Find the pressure that brings the density of Mn3Fe5 (Cmm2) to 8.670 g/cm³ within 0.040 g/cm³. Calculations use PET-OMat-S in UPET 0.3.1. Calculations can only be run at the following settings: 0, 3, 6, 9 and 12 GPa.

At 0 GPa the result is 8.182 g/cm³.

So far the result is too low, and pressure raises the density. This points to 6 GPa, where we obtain 8.488 g/cm³.

Linearly, the target would lie at about 9.6 GPa. The closest setting available is 9 GPa. It gives 8.648 g/cm³.

This falls within the tolerance, which ends the search.